Which of 13 crystals that contain titanium has a formation energy of −2.9159 eV/atom, within 0.1000 eV/atom? To answer this, we calculate the formation energy with PBEsol in the unnamed plane-wave code, one candidate at a time.

Earlier calculations already give the mean nearest-neighbour distance of each candidate, as listed in the table below.

```
candidate	structure	mean nearest-neighbour distance (Å)
HfTi2VO8	Cmm2	1.94
Ba2HfTiO6	Amm2	2.12
ZrHfTiN3	C2/m	2.18
Ti12GaIn2Sn	P-6m2	2.85
Ti3Co4Ag	R-3m	2.44
HfTi2MoO8	Cmm2	1.97
Ti2PtIrSi4	Pm	2.39
TiNb2Si2	P4/mbm	2.50
TiCuRu2	P4/mmm	2.58
HfTiSi4	P2_1/m	2.52
ZrTi2N2O	I4mm	2.10
Sr2TiNbO6	P4/mmm	2.12
TiGa2Ag	I-4m2	2.72
```

Since earlier results for crystals that contain titanium show that a larger mean nearest-neighbour distance mostly goes with a higher formation energy, we can use the mean nearest-neighbour distance to guide the choice.

For the first candidate, Ti12GaIn2Sn, the formation energy is −0.2605 eV/atom.

This is too high, so a crystal with a smaller mean nearest-neighbour distance comes next: ZrHfTiN3, with 2.18 Å. It gives −1.8748 eV/atom.

Too high. HfTi2VO8, with a smaller mean nearest-neighbour distance of 1.94 Å, comes next. It yields −2.9897 eV/atom.

With this result the search ends: this crystal is the one that was looked for.